## Searching crystals that contain gallium for a target minimum direct gap

Using Quantum ESPRESSO 7.5 with PBEsol, minimum direct gap is calculated candidate by candidate to find which of 13 crystals that contain gallium reaches 0.68 eV within 0.10 eV.

The mean atomic mass of each candidate is already known and listed below.

```
candidate,structure,mean atomic mass (u)
YAl2GaO6,Pm,30.9
LiGaF4,P-43m,25.4
Ga2CuPS2,I-4m2,49.7
La2ScGaO6,P4/mmm,48.8
Ga2TeS2,I4_1md,66.2
ScGaO3,cubic perovskite,32.5
Al2GaBN4,Pm,23.8
Al2GaAs2P,Cm,50.8
YGa2InN4,R3m,49.9
YGa2InN4,I-4,49.9
Ga5As4P,R3m,67.9
Al2GaAs3,P3m1,58.1
AlGa2InAs4,P-42m,72.6
```

The choice of candidates relies on a trend from earlier results for crystals that contain gallium: a higher mean atomic mass mostly goes with a smaller minimum direct gap.

The first candidate, AlGa2InAs4, gives a minimum direct gap of 0.44 eV. A lower mean atomic mass is needed, and Ga5As4P (67.9 u) is calculated next, returning 0.62 eV. This crystal is the one sought, and the search ends after two runs.